Sought among 15 crystals of space group I-4: a band gap of 3.837 eV, within 0.200 eV. Candidates are calculated one at a time with r2SCAN in VASP 6.6.1. The structures used had been relaxed with PBEsol.

Already known mean atomic mass per candidate:

| candidate | mean atomic mass (u) |
|---|---|
| Cu2HgSnTe4 | 119.60 |
| Cu2HgSnSe4 | 95.28 |
| AlBiO4 | 49.99 |
| HfGe2SnO8 | 47.54 |
| BaCaW2O8 | 56.09 |
| Cu2HgSnS4 | 71.83 |
| Zn4SiGeO8 | 35.02 |
| GaCu2BSe4 | 65.44 |
| HfSi4GeN8 | 33.97 |
| Zr2HfSnSe8 | 92.62 |
| BPO4 | 17.63 |
| Li2AlInTe4 | 83.26 |
| HfSiGeSnO8 | 43.83 |
| LiGePO4 | 24.93 |
| ZrSi5N8 | 24.55 |

In earlier results for crystals of space group I-4, mean atomic masses and band gaps mostly move in opposite directions: a higher mean atomic mass usually means a smaller band gap. This guides the choice.

1. For Cu2HgSnSe4, the first candidate, band gap is 0.000 eV.
2. Since the target is undershot, the next candidate is HfSiGeSnO8, whose mean atomic mass is lower at 43.83 u, and it returns 3.402 eV.
3. A straight line through the last two results gives a mean atomic mass of about 37.25 u. The nearest candidate left, Zn4SiGeO8 with 35.02 u, gives 2.940 eV.
4. Contrary to the rule of thumb, Zn4SiGeO8 moved the result away from the target. Something besides mean atomic mass matters here. The search goes on. Since the result falls short, the next pick has a lower mean atomic mass: ZrSi5N8 at 24.55 u, yielding 3.865 eV.

Close enough to 3.837 eV, so this is the crystal sought.